## Crystals of space group P6_3/mmc screened by minimum direct gap

Which of 8 crystals of space group P6_3/mmc has a minimum direct gap of 2.62 eV, within 0.10 eV? Candidates are calculated one by one with PBEsol+D3 in SIESTA. Below, the volume per atom of each candidate, taken from earlier calculations.

| candidate | volume per atom (Å³) |
|---|---|
| SiO2 | 17.337 |
| Zn2In2O5 | 12.915 |
| AlAuO2 | 10.992 |
| InTe | 34.849 |
| GaS | 20.861 |
| Li2S | 15.093 |
| AlCuO2 | 9.789 |
| InSe | 29.049 |

The choice rests on earlier results for crystals of space group P6_3/mmc. There, the minimum direct gap is mostly smaller where the volume per atom is larger. Zn2In2O5 comes first, with a minimum direct gap of 0.85 eV. Below target, so AlCuO2 is chosen for its smaller volume per atom of 9.789 Å³. It yields 2.58 eV. This is the crystal that was looked for.